We calculate the change in volume per atom of Al2Sn (Immm) with PET-OMAD-S in UPET at several values of the pressure, and stop when it reaches -4.9 % within 0.3 %. We restrict the search to 1, 2, 3 and 4 GPa, since the setup allows runs at these settings only.

The first result is -5.7 %, at 4 GPa.

At the outermost setting the first run gives a value that is too low. The remaining candidates all lie on one side, and the next run, with 2 GPa, gives -3.1 %.

By a linear estimate, the target lies at about 3.4 GPa. The run at 3 GPa, the nearest available setting, gives -4.4 %.

Neither 3 GPa nor 4 GPa reaches the tolerance, although -4.9 % lies between their results. The search therefore stops with 3 GPa as the nearest setting, giving -4.4 %, and estimates by a straight line that the target falls at about 3.4 GPa.